## A search among crystals of space group Imm2 that contain oxygen for a given minimum direct gap

The following question is considered: which of 11 crystals of space group Imm2 that contain oxygen has a minimum direct gap of 1.037 eV, within 0.100 eV? The minimum direct gap is obtained with PBE in the unnamed plane-wave code, one candidate after another.

From earlier calculations, the formation energy is known for each of the candidates. The table below gives these values.

| candidate | formation energy (eV/atom) |
|---|---|
| Hf2N2O | −1.970 |
| LaYAl2O6 | −3.261 |
| Mg2Zn3O5 | −1.893 |
| YScAl2O6 | −3.209 |
| LuYAl2O6 | −3.240 |
| ZrHfTiO6 | −3.127 |
| Si2N2O | −1.574 |
| BaTi2PbO6 | −2.700 |
| MgZn2O3 | −1.814 |
| KLaHf2O6 | −3.210 |
| Zn3Sn2O5 | −1.167 |

For crystals of space group Imm2 that contain oxygen, a higher formation energy has mostly been found to go with a smaller minimum direct gap in earlier results, and the choice of the next candidate is guided accordingly. As the first candidate, BaTi2PbO6 is taken. Its minimum direct gap comes out as 2.563 eV. The value is too high. The next candidate is therefore Mg2Zn3O5, whose formation energy is higher, at −1.893 eV/atom, and for which 1.565 eV is obtained. A linear estimate from the last two results puts the target at a formation energy of about −1.466 eV/atom. The closest remaining candidate is Si2N2O (−1.574 eV/atom), for which 4.698 eV is obtained. The calculation for Si2N2O leads away from the target, contrary to the rule of thumb. Other factors besides the formation energy must be involved, and the search is resumed. To lower the result, a crystal with a higher formation energy is required, and Zn3Sn2O5, with −1.167 eV/atom, is selected. It gives 1.055 eV. Since this value lies within the tolerance, the crystal is identified as the one that was sought, four runs having been made in all.